## Progress on adjusting biaxial strain in the (001) plane to bring the strain normal to the plane of Si3Ge2Sn (Imm2) to a target value

At which biaxial strain in the (001) plane does Si3Ge2Sn (Imm2) reach a strain normal to the plane of 0.950 %, within 0.200 %? We settle this with r2SCAN calculations done in VASP 6.6.1. We can run the calculation at -2.4, -1.2, +1.2 and +2.4 %, but not at settings between these values.

The first run, at +1.2 %, gives -0.895 %.

Our current value was too low. Physics helps here: a crystal that is stretched in a plane usually gets thinner across it. That fixes the side of the next setting, -1.2 %, and the run there gave 0.899 %.

This lies close enough to the target value of 0.950 %, so no further runs are needed.